The task was to find the pressure that brought the mean nearest-neighbour distance of GaInTe2 (I4/mcm) to 2.826 Å, within 0.002 Å. Calculations were done with r2SCAN in the unnamed plane-wave code. Runs were possible only at 0, 1, 2 and 4 GPa.

The first run, at 0 GPa, gave 2.837 Å.
Because pressure usually brings the atoms closer together, and the value so far was too high, we moved to 2 GPa. It gave 2.816 Å.
Following a straight line through the previous two runs to about 1.0 GPa, we ran at the nearest setting, 1 GPa, and obtained 2.826 Å.
It was within the tolerance, so the search stopped there.